**Finding a set electron affinity among films with (10-10) faces**

Which of 11 films with (10-10) faces has an electron affinity of 2.856 eV, within 0.070 eV? Runs with r2SCAN in GPAW 26.7.0 test one candidate at a time.

For each candidate, earlier calculations provide the band gap. These values are listed below.

| candidate | crystal structure | film | band gap (eV) |
|---|---|---|---|
| Cd2SeS(10-10) | P6_3mc | 7.3 Å | 1.5 |
| ZnS(10-10) | P6_3mc | 10.9 Å | 1.4 |
| MgS(10-10) | wurtzite | 7.0 Å | 3.9 |
| KAgBr2(10-10) | P-3m1 | 7.3 Å | 2.9 |
| Cd3TeSe2(10-10) | P6_3mc | 11.4 Å | 1.3 |
| HfGeO4(10-10) | P6_3mc | 5.2 Å | 1.5 |
| KAlMo2O8(10-10) | P-3m1 | 4.9 Å | 0.5 |
| Ge(10-10) | P6_3/mmc | 13.9 Å, H-capped | 0.8 |
| Ge3Sn(10-10) | P-3m1 | 3.6 Å, H-capped | 1.4 |
| SiGe(10-10) | wurtzite | 16.9 Å, H-capped | 0.8 |
| CsCdBr3(10-10) | P6_3/mmc | 13.2 Å | 3.7 |

Earlier results for films with (10-10) faces show a trend. Those with a larger band gap mostly have a smaller electron affinity. This guides the choice of candidates.

1. The first candidate, Cd3TeSe2(10-10), gives 4.292 eV.
2. The last result is too high, so the search moves to a larger band gap. KAgBr2(10-10) (2.9 eV) gives 2.817 eV.

It matches 2.856 eV within the tolerance. The search ends with this crystal.